The longitudinal speed of sound of Y (hcp) should come to 4.100 km/s, within 0.005 km/s. The pressure that achieves this is sought with PBEsol in VASP. Runs are possible only at 0, 1, 2 and 4 GPa.

Run one: 0 GPa, giving 4.061 km/s. Run one took an extreme setting and fell short. Settings on one side are all that is left. Trying 2 GPa gives 4.101 km/s. That is within the tolerance of the target, so the search ends.